Among 11 crystals with the cubic perovskite structure, we seek one with a lattice parameter a of 6.109 Å (within 0.070 Å). Candidates are calculated singly, with PBEsol in VASP, until one meets this.

The table below gives the mean atomic mass of each candidate, which is known in advance.

| candidate | mean atomic mass (u) |
|---|---|
| AgPdF3 | 54.3 |
| CsPbBr3 | 116.0 |
| RbCdI3 | 115.7 |
| PbZrO3 | 69.3 |
| SrHfO3 | 62.8 |
| CsSnI3 | 126.5 |
| NaNbSe3 | 70.6 |
| RbPdCl3 | 59.6 |
| KMgI3 | 88.8 |
| MgPbS3 | 65.5 |
| PbTiO3 | 60.6 |

Since earlier results for crystals with the cubic perovskite structure show the lattice parameter a mostly to be larger when the mean atomic mass is higher, the candidates are chosen with this in mind. First, RbPdCl3 is calculated, giving 4.889 Å. As the result lies below the target, the next choice is KMgI3, with a higher mean atomic mass of 88.8 u. It gives 5.751 Å. That is too low, so the next candidate is a crystal with a higher mean atomic mass: RbCdI3, whose mean atomic mass is 115.7 u. It gives 5.881 Å. The result is below the target. We therefore move to a higher mean atomic mass and take CsSnI3 (126.5 u), which gives 6.138 Å. This crystal meets the requirement, and the search is complete.